Setting pressure to reach a given lattice parameter b in Ta3Nb3C2N4 (Cm)

Ta3Nb3C2N4 (Cm): vary pressure until the lattice parameter b is 2.980 Å (tolerance 0.002 Å). Calculated with PET-MAD-S 1.6 using UPET. Runs are available only at 0, 2.5, 5 and 7.5 GPa.

Run 1, at 0 GPa: 3.003 Å. Because pressure usually shortens the lattice parameters, a value that is too high calls for a step toward 2.5 GPa. Run at 2.5 GPa: 2.993 Å. Estimate by straight line: 5.7 GPa. Next run at 5 GPa: 2.983 Å. Right direction, not far enough. Next at 7.5 GPa: 2.974 Å. Neither 5 GPa nor 7.5 GPa gives a value within tolerance, although the target of 2.980 Å lies between the two results and no setting exists between them. 5 GPa is nearer, at 2.983 Å. Interpolated setting for the target: about 5.8 GPa.

Summary of all runs above, oldest first:

```
pressure (GPa)  b (Å)
0               3.003
2.5             2.993
5               2.983
7.5             2.974
```